Search among crystals of space group Cm that contain sulfur for a wanted formation energy

One candidate at a time, the formation energy is calculated with PBE in VASP until one of 13 crystals of space group Cm that contain sulfur gives -0.63 eV/atom within 0.03 eV/atom.

The table gives the known mean atomic mass of each candidate.

| candidate | mean atomic mass (u) |
|---|---|
| Tl3SeS2N | 110.03 |
| Zn6TeS5 | 56.68 |
| Ag2Bi2Te3S3 | 111.27 |
| Ag2As2Te3S3 | 84.46 |
| Ag10P2S8I3Cl | 75.55 |
| Cd3Pb3Te3SeS2 | 123.73 |
| Ag2Sb2Te3S3 | 93.82 |
| Ge2Bi2Te3S2 | 112.24 |
| Ti4SN4O | 29.56 |
| Bi2CS | 115.51 |
| MgHgS2 | 72.25 |
| MnZnCd2S4 | 59.17 |
| Ga4TeSe2S | 74.56 |

Guide for the search: in crystals of space group Cm that contain sulfur, earlier results pair a higher mean atomic mass mostly with a higher formation energy.

For Zn6TeS5, calculated first, the result is -0.71 eV/atom. Being below the target, this result points to a crystal with a higher mean atomic mass. MnZnCd2S4, whose mean atomic mass is 59.17 u, gives -0.64 eV/atom. This crystal is the one sought. Search complete.